**Search over strain along [001] under uniaxial stress for the density of Fe2Co3Pt (Cmmm)**

The aim is the strain along [001] under uniaxial stress at which Fe2Co3Pt (Cmmm) has a density of 11.544 g/cm³, within 0.004 g/cm³. Runs with PBEsol in Quantum ESPRESSO are used to find it. The available settings are limited to -3, -2, -1 and 0 %.

The search starts at -1 %, which gives 11.487 g/cm³.
It is known that stretching a crystal usually lowers its density. The value so far being too low, -3 % was chosen next and gave 11.544 g/cm³.
The value is close enough to the target, so no further run is needed. The search took two runs.